Find the biaxial strain in the (0001) plane at which HgZnTe2 (R3m) has a density of 6.753 g/cm³, within 0.010 g/cm³. The runs use PET-OMAD-S in UPET. The available settings are limited to 0, +1, +2 and +3 %.

Run 1, at 0 %, gives 6.931 g/cm³. The value is too high. We know that stretching a crystal usually lowers its density, so +1 % is the setting to try, and it yields 6.845 g/cm³.

A linear estimate gives about +2.1 %. The nearest setting that can be run is +2 %. It gives 6.757 g/cm³. Close enough to 6.753 g/cm³, within the tolerance. Done.